**The strain along [0001] under uniaxial stress that gives NiO (R-3m) a chosen maximum zone-centre vibration frequency**

The target is a maximum zone-centre vibration frequency of 436.61 cm⁻¹ for NiO (R-3m), within 0.70 cm⁻¹. The setting to vary is strain along [0001] under uniaxial stress. Each run uses PBEsol in VASP 6.6.1. The settings at which a calculation may be performed are restricted to -1.6, -0.8, 0, +0.8 and +1.6 %.

Start at 0 %. The result is 432.75 cm⁻¹.

This is too low. One run does not show which way to go. So the second run is at +0.8 %. It gives 429.61 cm⁻¹.

A linear estimate from the last two runs points to about -0.98 %. The run at -0.8 % is the nearest possible. Its value is 436.59 cm⁻¹.

The value is close enough to the target. No further runs are needed.